Among 12 crystals of two elements, the aim is a density of 6.22 g/cm³ within 0.30 g/cm³. Candidates are calculated one after another with rVV10 in VASP.

Below, each candidate appears with its known mean atomic mass.

```
candidate         mean atomic mass (u)
ReTe2 (P6_3/mmc)                 147.1
WS2 (P6_3/mmc)                    82.7
FePt2 (P-3m1)                    148.7
BP (Fmm2)                         20.9
C5F4 (P2_1/c)                     15.1
MoS2 (P6_3/mmc)                   53.4
NbTe2 (R3m)                      116.0
ZrTe2 (Pa-3)                     115.5
ZrS3 (P2_1/m)                     46.9
PtS2 (P6_3mc)                     86.4
In2Se3 (P-3m1)                    93.3
SbSe2 (C2/m)                      93.2
```

In earlier results for crystals of two elements, those with a higher mean atomic mass were mostly the ones with a higher density. This is used to pick the next candidate.

1. First comes ReTe2, whose density comes out as 8.88 g/cm³.
2. Since the result is too high, the next candidate has a lower mean atomic mass. NbTe2, with 116.0 u, gives 6.86 g/cm³.
3. According to a straight line through the last two results, the target corresponds to a mean atomic mass near 106.1 u. ZrTe2, whose mean atomic mass of 115.5 u is closest among those left, yields 6.10 g/cm³.

This is the crystal that was looked for, and the search ends here.